The task is to find which of 16 crystals of space group P-3m1 has a band gap on the k-point mesh of 3.61 eV, within 0.10 eV. We shall calculate the band gap on the k-point mesh with PBE+U in VASP 6.6.1, taking one candidate after another. Zero stands for any gap under 0.1 eV. From earlier calculations we already know the formation energy of each candidate:

```json
[
  {"candidate": "Li11Gd2Pb5", "formation energy (eV/atom)": -0.290},
  {"candidate": "Cs3YV2O8", "formation energy (eV/atom)": -2.724},
  {"candidate": "K2Fe2Sb2O7", "formation energy (eV/atom)": -1.843},
  {"candidate": "Na6TiV2F18", "formation energy (eV/atom)": -3.212},
  {"candidate": "Ba3Sr2Mn5O15", "formation energy (eV/atom)": -2.459},
  {"candidate": "RbCoF3", "formation energy (eV/atom)": -2.649},
  {"candidate": "Sr3Ta2NiO9", "formation energy (eV/atom)": -3.190},
  {"candidate": "Sr3V2NiO9", "formation energy (eV/atom)": -2.699},
  {"candidate": "K4Na5Fe3F18", "formation energy (eV/atom)": -2.901},
  {"candidate": "Ba2FeRuO6", "formation energy (eV/atom)": -2.328},
  {"candidate": "Ba3V2CdO9", "formation energy (eV/atom)": -2.678},
  {"candidate": "Na6TiMn2F18", "formation energy (eV/atom)": -3.021},
  {"candidate": "KNiW2O8", "formation energy (eV/atom)": -1.853},
  {"candidate": "GdNbV4", "formation energy (eV/atom)": 0.193},
  {"candidate": "K6TiMn2F18", "formation energy (eV/atom)": -3.071},
  {"candidate": "Sr3Nb2NiO9", "formation energy (eV/atom)": -3.030}
]
```

A helpful pattern from earlier results on crystals of space group P-3m1 is that a higher formation energy usually comes with a smaller band gap on the k-point mesh. We follow it when choosing.

We begin with Li11Gd2Pb5, which gives a band gap on the k-point mesh of 0.00 eV. That falls short of the target, so we choose a candidate with a lower formation energy, namely Cs3YV2O8 at -2.724 eV/atom. The calculation gives 3.38 eV. A straight line through the last two results puts the target at a formation energy of about -2.890 eV/atom. Of the crystals left, K4Na5Fe3F18 comes nearest, with -2.901 eV/atom, and it gives 3.56 eV. This is close enough, so this crystal is our answer after three runs.